**Determination of the biaxial strain in the (100) plane that sets the density of Ta2O5 (Cmmm)**

Question: at which biaxial strain in the (100) plane does the density of Ta2O5 (Cmmm) reach 7.53 g/cm³, within 0.01 g/cm³? Calculations with PBE in Quantum ESPRESSO 7.5 are used to answer it. Only the settings -0.5, 0, +0.5 and +1 % are accessible to the calculations.

Starting point: 0 %, with a result of 7.47 g/cm³. With the result too low, the search turns to the side indicated by physics: stretching a crystal usually lowers its density. Accordingly, −0.5 % is run next and returns 7.52 g/cm³. This meets the target of 7.53 g/cm³ within the tolerance, and the search is complete after two runs.